To find which of 10 crystals of space group I4/mmm has an effective hole mass of 3.2 mₑ within 0.1 mₑ, I calculated the candidates one by one using VASP at the PBEsol level.

Earlier calculations give the minimum direct gap for every candidate, as shown below.

| candidate | minimum direct gap (eV) |
|---|---|
| Sr2ZnH6 | 2.48 |
| Na2MgF4 | 6.01 |
| SrTa2Bi2O9 | 2.57 |
| Sr3Zr2O7 | 3.33 |
| Sr3Ti2O7 | 2.16 |
| Y3InN4 | 0.81 |
| Mg3Sn2O5 | 1.15 |
| Ba4Sb2O | 0.50 |
| Sr3Hf2O7 | 3.78 |
| NaCuO | 1.42 |

Earlier results for crystals of space group I4/mmm show that those with a larger minimum direct gap mostly have a larger effective hole mass, and I used this to guide the choice.

I began with Sr3Ti2O7, which gave 1.3 mₑ.

With the result too low, a larger minimum direct gap was called for, and Sr3Hf2O7 (3.78 eV) came next, giving 1.3 mₑ.

To bring the value up, I chose Na2MgF4, whose minimum direct gap is larger at 6.01 eV. Its result was 3.3 mₑ.

The calculation for Na2MgF4 gave 3.3 mₑ, which meets the target of 3.2 mₑ.